### Search over strain along [1-100] under uniaxial stress for a target volume per atom in CdTe (wurtzite)

We run LAMMPS 22 Jul 2025 with bond-order at several values of the strain along [1-100] under uniaxial stress until the volume per atom of CdTe (wurtzite) lies within 0.01 Å³ of 34.09 Å³. The setup permits runs at -1, -0.5, 0, +0.5 and +1 %. No intermediate or further settings enter the calculation.

Starting at +0.5 %, we find 34.16 Å³. The current value is too high. Since stretching a crystal usually gives it more volume, the search moves to 0 %, which gives 34.09 Å³. The run at 0 % yields 34.09 Å³, which lies within the tolerance. The search ends after two runs.